# Which of the films with (110) faces has the wanted ionisation energy

Among 12 films with (110) faces, we look for an ionisation energy of 5.5 eV with a tolerance of 0.2 eV. The ionisation energy of each candidate is calculated with LAK in VASP, one at a time. The structures used here are not relaxed with the same method. They were relaxed earlier with PBEsol. Earlier calculations give the band gap of each candidate, as listed below.

| candidate | crystal structure | film | band gap (eV) |
|---|---|---|---|
| SnPbSe2(110) | – | 9 Å, Sn at the surface | 1.20 |
| SiGeO4(110) | C222_1 | 15.0 Å | 5.01 |
| SnS(110) | rock salt | 12.2 Å | 0.91 |
| Cd2As2O7(110) | C2/m | 16.4 Å | 2.54 |
| TiSiO4(110) | Imm2 | 9.7 Å | 1.00 |
| InP(110) | – | 8 Å, P at the surface | 1.84 |
| NaCl(110) | rock salt | 7.9 Å | 5.13 |
| Pb3SeS2(110) | I4/mmm | 11.9 Å | 1.66 |
| In2SbAs(110) | – | 9 Å, Sb at the surface | 0.99 |
| HgSe(110) | – | 9 Å, Se at the surface | 0.87 |
| PbSnS2(110) | P4/mmm | 8.8 Å | 0.44 |
| NbN(110) | I4_1md | 7.1 Å | 0.17 |

For films with (110) faces, earlier results give a useful rule: when the band gap is larger, the ionisation energy is mostly higher too. The choice below follows this rule. Starting with SnS(110), we obtain 4.4 eV. The result is below the target. The next choice is a crystal with a larger band gap: InP(110), at 1.84 eV. It gives 5.6 eV. This crystal meets the target of 5.5 eV within the tolerance. The search ends here, after two runs.